The volume per atom of KTaO3 (cubic perovskite) depends on the biaxial strain in the plane normal to [001]. The aim is a value of 12.84 Å³, within 0.03 Å³. The runs use LDA in the unnamed plane-wave code. Calculations are available only at 0, +0.6, +1.2, +1.8, +2.4 and +3 %.

Run 1 is at 0 % and gives 12.34 Å³.

A result that is too low calls for a change of setting. The change is chosen because stretching a crystal usually gives it more volume. +1.2 % is taken next. It yields 12.59 Å³.

A linear estimate from the last two runs puts the target near +2.40 %. The closest setting that can be used is +2.4 %. The run there gives 12.85 Å³.

This value is close enough to the target. The search is complete.

Below, each run appears as one row. The rows follow the order in which the runs were made.

```
strain (%)  volume per atom (Å³)
0                          12.34
1.2                        12.59
2.4                        12.85
```